**Setting the biaxial strain in its plane to get the target film height for V2TeSe3 (single layer)**

The question was what biaxial strain in its plane brings the film height of V2TeSe3 (single layer) to 3.50 Å, give or take 0.01 Å. I searched for the answer with MACE-MPA-0 in MACE. Any run I do has to be at one of -2.4, -1.2, 0, +1.2 and +2.4 %, as no other settings are possible.

At 0 %, the first result was 3.47 Å. That is too low, and from one run I couldn't tell which way to go, so I tried +2.4 % next. It gave 3.42 Å. From a linear estimate based on the last two results, the target should lie near -1.4 %. I ran the closest available setting, -1.2 %, and got 3.50 Å. That falls within the tolerance, so I did not need further runs. It took three runs in all.